## Strain along [100] under uniaxial stress as a route to a target uniaxial stress in Ni9Sn2Sb (I4/mmm)

For Ni9Sn2Sb (I4/mmm), the aim is a uniaxial stress of -3.0 GPa, within 0.3 GPa, and the strain along [100] under uniaxial stress needed for it is sought through calculations with SevenNet-l3i5 in SevenNet. Runs could be performed at -3, -1.5, +1.5 and +3 % and at no other settings.

A first calculation at -1.5 % gives -1.5 GPa.

The value so far was too high. Since more stretching needs more tensile stress, the next run moved to -3 %, which gave -2.9 GPa. The result falls within the tolerance, which concluded the search.